Control of the maximum zone-centre phonon frequency without LO shift of Ta2O5 (Cmmm) by the biaxial strain in the (001) plane

The aim is to find the biaxial strain in the (001) plane that brings the maximum zone-centre phonon frequency without LO shift of Ta2O5 (Cmmm) to 788.44 cm⁻¹ within 4.00 cm⁻¹. We calculate this with PET-MAD-S 1.6 in UPET 0.3.1. We compute this quantity only at 0, +0.75, +1.5 and +2.25 %.

We start at 0 % and obtain 819.33 cm⁻¹.

Because the first run sits at an extreme setting and its value exceeds the target, every remaining candidate lies on one side. The next run uses +1.5 % and yields 760.23 cm⁻¹.

A straight line through the last two runs reaches the target at about +0.78 %. The nearest available setting, +0.75 %, gives 788.98 cm⁻¹.

The result meets the tolerance, and no further runs are needed.